Volume per atom screening of crystals that contain palladium against a target value

Which of 13 crystals that contain palladium has a volume per atom of 13.433 Å³, within 0.400 Å³? To answer this, candidates are calculated one after another using SevenNet-l3i5 in SevenNet 0.13.0.

The candidates, with their previously known mean atomic masses, are these:

| candidate | mean atomic mass (u) |
|---|---|
| PdTeSe (P3m1) | 104 |
| Ni2Cu3Pd4Sn3 (P3m1) | 91 |
| AlPd (P2_13) | 67 |
| HfPdSi (Pnma) | 104 |
| FePdSn2 (P6/mmm) | 100 |
| LaCdCuPd (F-43m) | 105 |
| PdBi (NiAs type) | 158 |
| In2AgAu6Pd (P3m1) | 163 |
| AlPd (CsCl type) | 67 |
| MnPdSb (half-Heusler) | 94 |
| YbPdBi (half-Heusler) | 163 |
| CaPdO2 (P4/mmm) | 45 |
| PdPb2 (I4/mcm) | 174 |

Earlier results for crystals that contain palladium show that those with a higher mean atomic mass mostly have a larger volume per atom, and this guides the choice of candidates.

The search starts with PdBi, which gives 23.243 Å³. The result lies above the target. The next choice, AlPd (P2_13), has a lower mean atomic mass of 67 u and gives 14.773 Å³. Linear estimate from the last two results: mean atomic mass about 53 u. Closest remaining candidate: CaPdO2, at 45 u. Result: 13.286 Å³. This is the crystal that was sought, and the search ends here.